Which share of Al replaced by In gives the target mean nearest-neighbour distance for AlN (zinc blende)

The target was a mean nearest-neighbour distance of 1.91 Å for AlN (zinc blende), with a tolerance of 0.01 Å, and the setting to find was the share of Al replaced by In. All runs used r2SCAN in the unnamed code. I was limited to runs at 0, 25, 50, 75 and 100 %, so no intermediate settings were tried.

The first run, at 0 %, gave 1.89 Å. The result from the first run, made at an end setting, was too low. Because no setting existed past that end, the search could only continue in one direction, and 25 % gave 1.94 Å. I stopped once it was clear that no setting would work. 0 % and 25 % are neighbours, and their results enclosed 1.91 Å, but neither came within the tolerance. A straight line through the two results crosses the target at about 10 %. The closest actual result was 1.89 Å, for 0 %.